At what shear strain between [010] and [001] does the mean nearest-neighbour distance of WMoSe2S2 (Cm) reach 2.434 Å, within 0.001 Å? Calculations with PET-MAD-S 1.6+D3(BJ) in UPET answer this. The choice of settings is fixed. Calculations can be done at 0, +1.2, +2.4 and +3.6 %, and at no other values.

First try: 0 %. This gives 2.444 Å. At the end of the range, the first run gave a value that is too high. That leaves settings on one side only. Next is +1.2 %, which gives 2.441 Å. Next comes a linear estimate. The last two runs point to about +4.0 %. At +3.6 %, the closest setting, the result is 2.434 Å. It meets the tolerance. In total the search took three runs.

Below, the same runs are shown as a table, from first to last.

```
strain (%)  mean nearest-neighbour distance (Å)
0                                         2.444
1.2                                       2.441
3.6                                       2.434
```